Which of 12 crystals of space group Amm2 has an effective hole mass of 1.82 mₑ, to within 0.06 mₑ? To answer this, the effective hole mass is calculated for one candidate at a time, with r2SCAN in the unnamed code. Earlier calculations give the minimum direct gap for every candidate, as set out in the following table.

```json
[
  {"candidate": "ScVPb2O6", "minimum direct gap (eV)": 2.570},
  {"candidate": "MgZnCd2Se4", "minimum direct gap (eV)": 1.568},
  {"candidate": "ScNbPb2O6", "minimum direct gap (eV)": 3.187},
  {"candidate": "Al2Ga2SbP3", "minimum direct gap (eV)": 0.553},
  {"candidate": "Al2In2SbAs3", "minimum direct gap (eV)": 0.317},
  {"candidate": "KScZr2O6", "minimum direct gap (eV)": 4.228},
  {"candidate": "In4SiSnO10", "minimum direct gap (eV)": 2.166},
  {"candidate": "ScTaPb2O6", "minimum direct gap (eV)": 3.355},
  {"candidate": "BaCaTi2O6", "minimum direct gap (eV)": 2.916},
  {"candidate": "SnP2H5CI3", "minimum direct gap (eV)": 1.613},
  {"candidate": "KLaHf2O6", "minimum direct gap (eV)": 4.281},
  {"candidate": "NaLaZr2O6", "minimum direct gap (eV)": 4.216}
]
```

Since earlier results for crystals of space group Amm2 show the effective hole mass mostly to be larger when the minimum direct gap is larger, the candidates are chosen with this in mind. The first candidate is ScTaPb2O6, whose effective hole mass comes out as 0.61 mₑ. Since the value falls short of the target, the next candidate should have a larger minimum direct gap. This is KScZr2O6, at 4.228 eV, which yields 1.80 mₑ. That matches the target, 1.82 mₑ, and the search ends here.